This search asks which strain along [100] under uniaxial stress gives SrTiO3 (I4/mcm) a minimum direct gap of 3.97 eV, within 0.01 eV. The calculations are done with PBEsol0 in the unnamed code. All calculations start from structures relaxed earlier with r2SCAN. Runs can be done at -1, 0, +1 and +2 %, but not at any setting in between or beyond.

At 0 %, the first result is 4.07 eV. We are above the target, and with only one run we cannot say which way to go. Trying +1 % gives 4.01 eV. Drawing a straight line through the last two points puts the target near +1.7 %, so we run at +2 %, the closest setting available, and get 3.95 eV. None of the available settings works. The target of 3.97 eV falls between the results for the neighbours +1 % and +2 %, and both miss by more than the tolerance. Of the two, +2 % comes closest with 3.95 eV. A straight line between the results suggests about +1.7 %.